A target volume per atom for BeS2 (Cccm): search over the biaxial strain in the (001) plane

The volume per atom of BeS2 (Cccm) is to be brought to 21.253 Å³, within 0.050 Å³. The required biaxial strain in the (001) plane is found by runs with SCAN, done in VASP. No settings other than 0, +1.5, +3 and +4.5 % can be used for the runs.

A first run at 0 % gives 20.794 Å³.

+1.5 % is chosen next. The reason is that the current value is too low and stretching a crystal usually gives it more volume. The run at +1.5 % gives 21.223 Å³. The target of 21.253 Å³ is therefore reached within the tolerance. The search stops here.